**Screening crystals that contain arsenic by minimum direct gap**

Task: among 11 crystals that contain arsenic, find one with a minimum direct gap of 0.4 eV, within 0.1 eV. I compute one candidate at a time, using PBE+D3 in GPAW. Known formation energies of the candidates, from earlier calculations:

| candidate | structure | formation energy (eV/atom) |
|---|---|---|
| SiAs2O7 | P6_3/m | -1.49 |
| Al4SbAs3 | Amm2 | -0.37 |
| MgZnAsI | P3m1 | -0.47 |
| AlIn2As3 | P3m1 | -0.31 |
| AlGa2As3 | P3m1 | -0.40 |
| Ga4SbAs2P | I-42m | -0.31 |
| Ga3As2P | Imm2 | -0.38 |
| Al2AsP | P3m1 | -0.55 |
| Al4SbAs2P | Pm | -0.41 |
| AsI3 | R-3 | -0.50 |
| Al3SbAs2 | P3m1 | -0.34 |

Previous results for crystals that contain arsenic link formation energy and minimum direct gap. Those with a higher formation energy mostly have a smaller minimum direct gap, and I choose on that basis.

First candidate: Al4SbAs2P. Result: 0.8 eV.

Too high. Moving to a higher formation energy, the next choice is Ga4SbAs2P (-0.31 eV/atom), which yields 0.4 eV.

This crystal meets the target. Done after two runs.